Among 10 crystals of space group Cm, one with a minimum direct gap of 4.69 eV is sought. The tolerance is 0.10 eV. Candidates are calculated one after the other with PBE+D4 in CP2K 2026.2. The crystal structures were relaxed beforehand with PBEsol.

The mean atomic mass needs no calculation here. The known values are listed below.

\begin{tabular}{lr}
\hline
candidate & mean atomic mass (u) \\
\hline
AlGa5P4N2 & 44 \\
AlGaIn3P5 & 60 \\
Al2AsP & 40 \\
AlIn5N6 & 57 \\
Cd6TeSe2S3 & 88 \\
AlGaIn3As5 & 82 \\
Al3Ga5N8 & 34 \\
KLaC2O6 & 30 \\
AlGa4InAs2P4 & 58 \\
Al2Ga2As3P & 56 \\
\hline
\end{tabular}

Among crystals of space group Cm, a higher mean atomic mass mostly goes with a smaller minimum direct gap. Earlier results show this. The choice of candidate follows from it. The opening candidate is AlGa5P4N2, with a result of 0.32 eV. That is too low. The next candidate has a lower mean atomic mass. It is KLaC2O6, with a mean atomic mass of 30 u. It gives 4.69 eV. This crystal is the one sought. The search ends.